Calculations with PET-OMAD-S (UPET) were used to establish which biaxial strain in its plane brings the mean nearest-neighbour distance of ReWO6 (single layer) to 1.8103 Å, with a tolerance of 0.0007 Å. Runs are restricted to -1, -0.5, 0, +0.5 and +1 %.

At 0 %, the initial value is 1.8028 Å. It is known that stretching a crystal usually moves its atoms apart. With the current value too low, +0.5 % is chosen next and yields 1.8063 Å.

The linear estimate based on the last two runs is about +1.07 %. Running at the nearest available setting, +1 %, yields 1.8099 Å. With this value inside the tolerance, the search is complete.